### The band gap of crystals of four elements and the choice of a crystal

Calculations with HSE06 in VASP, one candidate at a time, are to find which of 12 crystals of four elements has a band gap of 1.7 eV within 0.2 eV. The geometries come from an earlier relaxation with PBE.

For all candidates, the mean atomic mass is known in advance:

```
candidate	structure	mean atomic mass (u)
ZrHfSi2O8	I-4m2	38
SnPb4Te4Se	Imm2	154
Y3Sc2BN6	P3m1	38
BaHfAl2O6	R32	47
HfTiPb2O6	R3m	74
NaLi2Cu3Cl6	P31m	37
Au3Bi2PS6	P-3m1	103
La2LuAlO6	P4/mmm	58
SrZr3Pb2O9	P4/mmm	61
ZnAg2SiSe4	I-4	78
Al3Ga3Sb4As2	Pm	77
KScPBr	R3m	49
```

Since earlier results for crystals of four elements mostly pair a higher mean atomic mass with a smaller band gap, the search is steered accordingly.

Starting with NaLi2Cu3Cl6, the result is 3.1 eV. Since the result is too high, SrZr3Pb2O9 is taken next, with its higher mean atomic mass of 61 u. It gives 3.9 eV. Contrary to the rule of thumb, SrZr3Pb2O9 lies further from the target, which shows that the mean atomic mass does not decide alone. The search continues. Since the result lies above the target, the next candidate should have a higher mean atomic mass. The choice is Au3Bi2PS6 (103 u), giving 0.0 eV. A straight line through the last two results puts the target at a mean atomic mass of about 85 u. Of the crystals left, ZnAg2SiSe4 comes nearest, at 78 u, and gives 1.8 eV. This is the crystal in question, and no further candidates need be examined.